This section asks what biaxial strain in the (0001) plane brings the density of GeBi2Sb2Te7 (P-3m1) to 6.993 g/cm³. A tolerance of 0.006 g/cm³ applies, and the calculations use rev-vdW-DF2 in Quantum ESPRESSO 7.5. No settings other than -1, -0.5, 0, +0.5 and +1 % can be run.

At 0 %, the first calculation gives 6.940 g/cm³. So far the value is too low. The relevant fact is that stretching a crystal usually lowers its density. Accordingly, -1 % is tried next. Its result is 7.005 g/cm³. One result at -1 % and one at 0 % lie on either side of the target. An intermediate run at -0.5 % gives 6.976 g/cm³. No available setting meets the target of 6.993 g/cm³. The results for -1 % and -0.5 % lie on either side of it. -1 % comes closest, at 7.005 g/cm³. Linear interpolation places the target near -0.79 %.